This search targets a maximum zone-centre phonon frequency without LO shift of 440 cm⁻¹, within 20 cm⁻¹, among 11 crystals of space group Imm2. Each candidate is calculated separately with PET-OMAD-S in UPET.

The table lists the volume per atom for every candidate, taken from previous calculations.

```
candidate    volume per atom (Å³)
AlIn2As3                     26.3
LuScInN3                     12.2
TaMoC2                       10.7
SiGe5                        22.2
ZrHfTiN3                     10.9
Si7Ge3                       20.7
Ta2NbSi2C5                   10.1
Al2AsP                       17.2
AlIn2Sb2N                    24.6
NbBiAs2I2                    31.0
BeCd4Te3Se2                  29.2
```

For crystals of space group Imm2, a lower maximum zone-centre phonon frequency without LO shift has mostly been found together with a larger volume per atom, and the selection relies on this.

For Ta2NbSi2C5, the first candidate, the maximum zone-centre phonon frequency without LO shift comes out as 743 cm⁻¹. This is too high, so a crystal with a larger volume per atom follows: AlIn2Sb2N, with 24.6 Å³. It gives 776 cm⁻¹. The rule of thumb fails for AlIn2Sb2N, whose result moved away from the target. The volume per atom alone does not decide the outcome. To lower the result, the search moves to a larger volume per atom with NbBiAs2I2 (31.0 Å³), which gives 252 cm⁻¹. A straight line through the last two results puts the target at a volume per atom of about 28.7 Å³. Of the remaining candidates, BeCd4Te3Se2 comes nearest (29.2 Å³) and gives 439 cm⁻¹. After four runs, this crystal is identified as the one sought.